At what strain along [010] under uniaxial stress does the minimum direct gap of HfS3 (P2_1/m) come to 2.15 eV, give or take 0.01 eV? This search answers the question with GLLB-SC calculations run in GPAW 26.7.0. The structures were not relaxed with the method used for these calculations. They come from an earlier relaxation with HSE06+D3. Runs are available at -0.5, 0, +0.5 and +1 % and at no other settings.

The search opens with a run at −0.5 %, which gives 2.03 eV. With the starting setting at the edge of what is available and its result below the target, the search can only proceed in one direction. It moves to 0 %, where the calculation returns 2.08 eV. A straight line through the last two runs reaches the target at about +0.70 %. The nearest available setting is +0.5 %, which gives 2.12 eV. Fitting a straight line through the last two runs, we expect the target near +0.87 %. The closest setting available is +1 %, and there the result is 2.16 eV. This is within the tolerance, so the search is complete.